Films that contain tellurium: locating a target ionisation energy

Calculations with PBEsol in the unnamed plane-wave code, done one candidate at a time, are used to find which of 10 films that contain tellurium has an ionisation energy of 4.611 eV within 0.030 eV. The table lists the band gap for each candidate, known from earlier calculations.

| candidate | crystal structure | film | band gap (eV) |
|---|---|---|---|
| GaBiTeO6(11-20) | P312 | 7.8 Å | 1.957 |
| Cd4HgTe4Se(100) | Imm2 | 9.1 Å | 1.217 |
| Bi2TeO2(101) | I4/mmm | 7.6 Å | 0.947 |
| Al2TeC(11-20) | R3m | 7.2 Å | 0.781 |
| CdTe(11-20) | wurtzite | 11.5 Å | 1.496 |
| Hg2TeSe(11-20) | P3m1 | 6.7 Å | 1.044 |
| ZnHg3Te2Se2(010) | Cm | 4.4 Å | 1.411 |
| HfPtSn2Te8(110) | – | 11 Å, Hf at the surface | 0.303 |
| Mg2Zn3Te5(010) | R3m | 6.6 Å | 1.951 |
| Zn5Te2S3(100) | C2 | 8.9 Å | 1.272 |

The choice is guided by earlier results for films that contain tellurium: those with a larger band gap mostly have a higher ionisation energy.

The first candidate is Bi2TeO2(101), with an ionisation energy of 4.139 eV.

Since the result falls short of the target, Zn5Te2S3(100) follows, its band gap being larger at 1.272 eV. The result is 5.418 eV.

The last two points, taken on a straight line, suggest a band gap of about 1.067 eV. The best remaining match is Hg2TeSe(11-20), with 1.044 eV, and its result is 5.321 eV.

No match was found. Judging by the results gathered and the rule used to steer the search, the expected band gap lies between 0.947 eV and 1.044 eV, but none of the candidates not yet tried falls within it. Of the crystals computed, Bi2TeO2(101) came closest, at 4.139 eV.